Which strain along [001] under uniaxial stress puts the volume per atom of Rh (fcc) at 14.115 Å³, within 0.007 Å³? Calculations with optB88-vdW in CP2K 2026.2 settle it. Runs are only available at -3, -2, -1 and 0 %.

The first run, at -1 %, gives 14.160 Å³.
Stretching a crystal usually gives it more volume. With the current value too high, that points to -2 %, and the run there gives 14.111 Å³.
That is close enough, so the search stops after two runs.
For exactly 14.115 Å³, interpolation gives about -1.92 %.